There are 14 crystals that contain sulfur to choose from. The aim is a refractive index of 2.10, within 0.03. Candidates are calculated one after the other with PBE in Quantum ESPRESSO 7.5.

The minimum direct gap of every candidate is known from earlier calculations. It is shown below.

```
candidate     structure  minimum direct gap (eV)
LaAgSO           P4/nmm                     1.34
Y2TeS2           I4_1md                     1.88
LiNbS2         P6_3/mmc                     1.56
ZnS              P6_3mc                     2.04
Mg4Se3S           Pm-3m                     1.88
Na2S       antifluorite                     2.45
MgS           rock salt                     3.62
TaCu3S4           P-43m                     2.33
Li5CuSO2         P4/mmm                     2.39
Y2Te2S            P-6m2                     1.51
CaS         zinc blende                     3.79
CsLiH4SO5            Cm                     4.95
LaCuSO           P4/nmm                     1.69
Mg2SeS            P-4m2                     2.74
```

For crystals that contain sulfur, earlier results link minimum direct gap and refractive index. When the minimum direct gap is larger, the refractive index is mostly lower. This guides the search.

1. We start with CsLiH4SO5. The calculation gives 1.56.
2. The value lies below the target. So the next candidate should have a smaller minimum direct gap. We take CaS, whose minimum direct gap is 3.79 eV. The result is 1.90.
3. A linear estimate suggests a minimum direct gap of about 3.11 eV. No remaining candidate is closer to this than Mg2SeS, at 2.74 eV. The calculation gives 2.09.

The value meets the target of 2.10. The search ends with this crystal.